Finding the biaxial strain in the (001) plane that gives ZrSi5N8 (I-4) a chosen strain normal to the plane

The strain normal to the plane of ZrSi5N8 (I-4) is to be brought to 1.960 %, within 0.200 %, by choosing the biaxial strain in the (001) plane. PET-OMAD-S calculations in UPET are used. The possible settings are -1.5, -0.75, +0.75 and +1.5 %. Values between them were not calculated.

The first run is made at -0.75 %. The result is 1.026 %. So far the value was too low. The search moved to -1.5 % because a crystal that is stretched in a plane usually gets thinner across it. This run gave 1.967 %. This is close enough to the target. The search took two runs in all. Between the runs, an interpolation puts exactly 1.960 % at about -1.494 %.